Which of 12 films with (100) faces that contain fluorine has an ionisation energy of 3.13 eV within 0.20 eV? To answer this, the ionisation energy was calculated candidate by candidate using PBE in GPAW.

The table below lists the mean nearest-neighbour distance of each candidate as known from earlier calculations.

```
candidate     crystal structure    film  mean nearest-neighbour distance (Å)
YTeF(100)                P4/nmm   6.1 Å                                2.503
BaClF(100)               P4/nmm   8.9 Å                                2.774
CaCdF4(100)                Pmmn   5.8 Å                                2.310
KAlF4(100)                I-4m2   7.3 Å                                1.876
HfNF(100)                Pmn2_1   5.0 Å                                1.996
RbAlF4(100)              P4/mbm  10.4 Å                                1.980
MgZnF4(100)             P-42_1m   7.1 Å                                1.977
Cd2SnF6(100)             I4/mmm   7.9 Å                                2.283
BaZnPF(100)              P4/nmm   8.3 Å                                2.485
PdPtF8(100)                  C2   6.7 Å                                1.908
BaCdSbF(100)             P4/nmm   9.3 Å                                2.729
BaSrF4(100)              Pmn2_1   4.0 Å                                2.437
```

Earlier results for films with (100) faces that contain fluorine show that those with a larger mean nearest-neighbour distance mostly have a lower ionisation energy. This trend guided the choice of candidates.

First, PdPtF8(100) was calculated. The result is 8.59 eV.

This is above the target, so a crystal with a larger mean nearest-neighbour distance was chosen next: BaCdSbF(100), whose mean nearest-neighbour distance is 2.729 Å. It gives 3.21 eV.

This crystal meets the criterion, and the search stops here.